Which of 11 films with (11-20) faces that contain lanthanum has a density of states near the Fermi level of 1.911 states/eV per atom, within 0.050 states/eV per atom? We calculate the density of states near the Fermi level one candidate at a time with PBEsol in Quantum ESPRESSO 7.5. The table below lists the mean nearest-neighbour distance for every candidate, taken from earlier calculations.

| candidate | crystal structure | film | mean nearest-neighbour distance (Å) |
|---|---|---|---|
| SrLa(11-20) | – | 12 Å, Sr at the surface | 3.532 |
| LaCuO3(11-20) | R-3c | 5.5 Å | 1.962 |
| La2CuAgSi2(11-20) | P-6m2 | 8.5 Å | 2.595 |
| LaNi2Si(11-20) | R-3m | 8.0 Å | 2.447 |
| LaCu2(11-20) | P6/mmm | 8.6 Å | 2.623 |
| LaRu3SiSb(11-20) | P-6m2 | 5.7 Å | 2.553 |
| LaHg2(11-20) | P6/mmm | 12.5 Å | 3.033 |
| Sr2CaLa3(11-20) | – | 12 Å, Ca at the surface | 3.515 |
| BaSr2La3(11-20) | – | 12 Å, Ba at the surface | 3.588 |
| LaY(11-20) | WC type | 9.0 Å | 3.502 |
| NaSr2La3(11-20) | – | 12 Å, Na at the surface | 3.436 |

In earlier results for films with (11-20) faces that contain lanthanum, mean nearest-neighbour distance and density of states near the Fermi level mostly rise together: a larger mean nearest-neighbour distance tends to mean a higher density of states near the Fermi level.

For LaCuO3(11-20), the first candidate, we obtain 0.593 states/eV per atom. Too low. We move to NaSr2La3(11-20), whose mean nearest-neighbour distance is larger at 3.436 Å, and get 1.561 states/eV per atom. That is too low, so the next candidate should have a larger mean nearest-neighbour distance: BaSr2La3(11-20), with 3.588 Å. It gives 2.066 states/eV per atom. Drawing a straight line through the two latest results suggests a mean nearest-neighbour distance of about 3.541 Å. The closest remaining candidate is SrLa(11-20) (3.532 Å), which gives 1.916 states/eV per atom. With this result within the tolerance, we have found our crystal after four runs in total.